For PdSi (Pnma), the biaxial strain in the (010) plane is varied until the calculated volume per atom equals 15.130 Å³ within 0.001 Å³. All runs use PET-OMat-S in UPET. Only the following settings can be evaluated: 0, +1.5, +3 and +4.5 %.

The starting point is 0 %. The result there is 15.052 Å³. At this stage the result is too low. It is known that stretching a crystal usually gives it more volume. The search therefore moves to +3 %, where the value is 15.133 Å³. With the target enclosed by the values at 0 % and +3 %, the search continues at +1.5 %, which yields 15.130 Å³. This meets the tolerance, and the search is complete after three runs.